ZrO2 (P4_2/nmc): choosing the share of Zr replaced by Ag to obtain a given gap between filled and empty levels

At what share of Zr replaced by Ag does the gap between filled and empty levels of ZrO2 (P4_2/nmc) come to 0.011 eV, within a tolerance of 0.200 eV? This is settled by calculations at the SCAN+rVV10 level in VASP. Structural relaxation had been carried out in advance with r2SCAN. Calculations are, however, available only at 0, 6.25, 12.5 and 25 %, so the answer must be drawn from these settings alone.

We begin at 12.5 %, which gives 0.446 eV. As the value is above the target and the direction is not yet known, a second point is taken at 0 %, giving 4.558 eV. The last step went the wrong way, so the next run is at 25 %, on the other side. It gives 0.000 eV. This falls within the tolerance, and the search concludes after three runs.